At which strain along [100] under uniaxial stress does the volume per atom of BaAg2As2 (I4/mmm) equal 22.966 Å³, within 0.020 Å³? Calculations with PBEsol in VASP 6.6.1 settle it. Only 0, +1.5, +3 and +4.5 % can be used. Other settings are not available for runs.

The first run is at 0 %. It gives 22.692 Å³. So far the result is too low. Since stretching a crystal usually gives it more volume, the search moves to +1.5 %. That run gives 22.827 Å³. The last two runs define a straight line. It meets the target near +3.0 %. The run is made at +3 %, the nearest setting, and gives 22.958 Å³. The result meets the target of 22.966 Å³ within the tolerance. The search stops after three runs.